Among 11 crystals of space group P-3m1, which one has a volume per atom of 20.91 Å³, within 1.00 Å³? I find out with PBE calculations in the unnamed code, one crystal at a time.

The mean atomic mass is known for all candidates. The table below shows it.

```
candidate,mean atomic mass (u)
In3SbTe2,120.24
Se,78.97
Si3O2,23.25
Cu6Ru,68.91
Sn2P3,66.07
Cs2Ge,112.82
Rb2Zn2P,66.53
Mg5CdTe6,83.29
Au3Br2,150.14
Sc2GaN3,33.61
Ca2Ge2N,47.88
```

In earlier results for crystals of space group P-3m1, the mean atomic mass and the volume per atom mostly rise together: a higher mean atomic mass usually means a larger volume per atom. I let this guide the search.

1. I start with Sn2P3. The calculation gives 24.80 Å³.
2. Too high. The next candidate should have a lower mean atomic mass, so I pick Ca2Ge2N (47.88 u), which gives 20.67 Å³.

It matches the target of 20.91 Å³ within the tolerance, so this is the crystal I was looking for.